For GaAlAs2 (P3m1), the question is which pressure yields a lattice parameter c of 13.243 Å within 0.007 Å. Calculations with PET-OMat-S, carried out in UPET, provide the answer. No settings other than 0, 0.5, 1, 1.5 and 2 GPa were considered in the runs.

The search opens with a run at 0 GPa, which gives 13.315 Å. The current value is too high, and the physics offers a clear guide here: pressure usually shortens the lattice parameters. Following this, the search turns to 1 GPa, where the value is 13.247 Å. That result is close enough to the target, so no further runs are needed. In total the search took two runs.